Calculations with r2SCAN+D3(BJ) in GPAW determine the effective hole mass of 8 crystals that contain oxygen, one at a time, until one comes to 2.50 mₑ, within 0.09 mₑ. All calculations use crystal structures relaxed previously with PBEsol.

Earlier calculations give the minimum direct gap for every candidate, as listed below.

```
candidate	structure	minimum direct gap (eV)
BaO2	I4/mmm	2.62
Na2GeO3	Cmc2_1	3.98
ZnGeO3	R3c	2.23
MgZnO2	P-6m2	2.56
AlIn3O6	Cm	1.89
MgZnCd2O4	P3m1	0.48
AlGa3O6	Cm	3.48
LiAlO2	R-3m	7.52
```

Earlier data on crystals that contain oxygen show that the effective hole mass is mostly larger where the minimum direct gap is larger. This holds for crystals that contain oxygen and directs the search. Na2GeO3 comes first and gives an effective hole mass of 3.40 mₑ. Since the value is above the target, ZnGeO3 is chosen for its smaller minimum direct gap of 2.23 eV. Its result is 2.53 mₑ. This is the crystal sought. The search took two runs.